Here the task is to find which thickness of a hydrogen-capped film with (110) faces gives Si (diamond) an electron affinity of 3.746 eV, within 0.020 eV, and PBE calculations in GPAW do the work. We're limited here, because the only settings available for a run are 5.8, 9.7, 13.6 and 17.4 Å.

First we try 17.4 Å. That gives 3.783 eV. The first run lay at the limit of the available settings, and its value is too high. Of the settings left, 13.6 Å is taken next. The result is 3.737 eV. This lands close enough to 3.746 eV, so we are done after two runs.